Finding the biaxial strain in the (11-20) plane that gives SiC (wurtzite) the Debye temperature we want

This example shows how to search for the biaxial strain in the (11-20) plane that brings the Debye temperature of SiC (wurtzite) to 1130.33 K, within 1.00 K. Each run is a PBEsol calculation in Quantum ESPRESSO. We are limited to a fixed set of settings here, namely -1.6, -0.8, 0, +0.8 and +1.6 %, so no other values can be chosen.

A first run at −1.6 % returns 1147.00 K. Our first run sat at one end of the range of settings, and the value it gave was too high. The only way forward is towards the other end, so we try −0.8 % next and obtain 1143.91 K.

That step was in the right direction but fell short, so we continue to +0.8 %, which gives 1134.36 K. A straight line through the last two runs reaches the target at about +1.48 %. The nearest setting available is +1.6 %, which gives 1128.02 K. No setting meets the tolerance. The target of 1130.33 K falls between the results for +0.8 % and +1.6 %, which are next to each other in the list of settings. Of these, +1.6 % comes closest, giving 1128.02 K. Drawing a straight line between the two results suggests the target would be reached at roughly +1.31 %.